Crystals of space group Cmmm: search for a given Young's modulus

The question was which of 10 crystals of space group Cmmm has a Young's modulus of 167.42 GPa, within 10.00 GPa. We calculated the Young's modulus for one candidate at a time with PBE in the unnamed plane-wave code.

The mean nearest-neighbour distance of each candidate was already known from earlier calculations and is listed below.

```
candidate   mean nearest-neighbour distance (Å)
Ti2Sn3O10                                 2.003
Na6CuAuO4                                 2.118
Cs2Rb3KBr6                                3.627
VWO4                                      1.964
Ge2Sn3O10                                 1.963
InPO4                                     1.788
Pt4SiGe                                   2.513
SnSiO4                                    1.853
W2MoO9                                    1.912
TaIrO4                                    2.015
```

For crystals of space group Cmmm, earlier results indicated that the Young's modulus is mostly lower where the mean nearest-neighbour distance is larger. The choice was guided by this.

For Cs2Rb3KBr6, the first candidate, the result was 16.84 GPa.

The value was below the target. We moved to a smaller mean nearest-neighbour distance and took Pt4SiGe (2.513 Å), which gave 165.40 GPa.

This crystal met 167.42 GPa, which ended the search after two runs.